Using Quantum ESPRESSO with PBEsol, a series of runs is made to locate the thickness of a film with (010) faces at which the mean nearest-neighbour distance of InS (Pnnm) matches 2.545 Å to within 0.004 Å. It should be borne in mind that the workflow permits runs at 5.3, 10.7, 16 and 21.4 Å alone.

Starting at 10.7 Å yields 2.575 Å. That is too high, but which way to go is not yet known from one run. A trial at 16 Å gives 2.555 Å. Continuing in the same direction, since the last step did not go far enough, a run at 21.4 Å gives 2.546 Å. With this the target of 2.545 Å is met to within tolerance, and no further runs are needed.